### Searching crystals that contain barium for a chosen band gap

The search covers 10 crystals that contain barium. Its aim is a band gap of 1.7 eV, within 0.1 eV. Each step is one calculation with AK13 in VASP 6.6.1. Before these calculations, all structures were relaxed with r2SCAN.

The candidates and their known mean atomic masses are listed below.

| candidate | structure | mean atomic mass (u) |
|---|---|---|
| BaP | P-6m2 | 84 |
| BaTiO3 | P4mm | 47 |
| Ba2CuAgO3 | Cm | 71 |
| BaSnO3 | cubic perovskite | 61 |
| BaSb | P-6m2 | 130 |
| Ba2Ag2O3 | C2/m | 77 |
| Ba2Cu2O3 | C2/m | 64 |
| BaSnO3 | R-3 | 61 |
| BaAs | P-6m2 | 106 |
| BaBi | P-6m2 | 173 |

Among crystals that contain barium, a higher mean atomic mass mostly goes with a smaller band gap. This rule comes from earlier results. It is used to pick the next candidate.

1. The search starts with Ba2Cu2O3. The result is 2.8 eV.
2. The value is too high. The search moves to a higher mean atomic mass. For BaAs, with 106 u, the result is 1.2 eV.
3. If the last two results are joined by a straight line, the target corresponds to a mean atomic mass of roughly 93 u. Among those not yet calculated, BaP (84 u) is nearest, and the result is 1.6 eV.

This is the crystal sought. The search stops after three runs.